The aim here is to find the pressure at which InNi2 (P6_3/mmc) attains a lattice parameter a of 4.28 Å, to within 0.01 Å. The answer comes from calculations with PBE, run in VASP 6.6.1. Within this study, a crystal can be computed at 0, 4, 8, 12 and 16 GPa only.

The first run, at 0 GPa, gives 4.32 Å. It is well established that pressure usually shortens the lattice parameters. As the current result was too high, the setting 8 GPa was the sensible next choice, and it returned 4.25 Å. The two latest results, joined by a straight line, suggest about 4.6 GPa. At 4 GPa, the closest available value, the calculation gives 4.28 Å. With this result inside the tolerance, the search is complete after three runs.

The following table summarises each of these runs in turn, from the first to the last.

| pressure (GPa) | a (Å) |
|---|---|
| 0 | 4.32 |
| 8 | 4.25 |
| 4 | 4.28 |